Looking through crystals that contain molybdenum for a target value of maximum zone-centre phonon frequency without LO shift

Goal: among 12 crystals that contain molybdenum, find one with a maximum zone-centre phonon frequency without LO shift of 1089.7 cm⁻¹ (tolerance 20.0 cm⁻¹). Each candidate is calculated separately in MACE at the MACE-MPA-0 level.

Listed here: mean nearest-neighbour distance for every candidate, taken from earlier calculations.

| candidate | structure | mean nearest-neighbour distance (Å) |
|---|---|---|
| TiMoC2 | P4/mmm | 2.17 |
| Ti2MoSnO8 | Immm | 2.00 |
| TaNbAl12Mo2 | Pmmm | 2.65 |
| Ba2MoGeO6 | P4/mmm | 2.16 |
| ZrRuMo4N6 | P3m1 | 2.18 |
| MoC2 | I4/mmm | 1.69 |
| TiMo2SnS8 | C2/m | 2.45 |
| Cd6Mo | Fm-3m | 3.00 |
| Hf3Mo3CN5 | P3m1 | 2.21 |
| MoSnS4 | Cmmm | 2.43 |
| NiMo2 | P-3m1 | 2.65 |
| NbPt2Mo | Pmm2 | 2.75 |

For crystals that contain molybdenum, earlier results link a larger mean nearest-neighbour distance with a lower maximum zone-centre phonon frequency without LO shift in most cases. Candidates are picked with this in mind. Starting with Cd6Mo, the maximum zone-centre phonon frequency without LO shift comes out at 172.1 cm⁻¹. The result lies below the target. The next candidate therefore has a smaller mean nearest-neighbour distance: MoC2, at 1.69 Å, which gives 1080.0 cm⁻¹. That matches. Search done after two runs.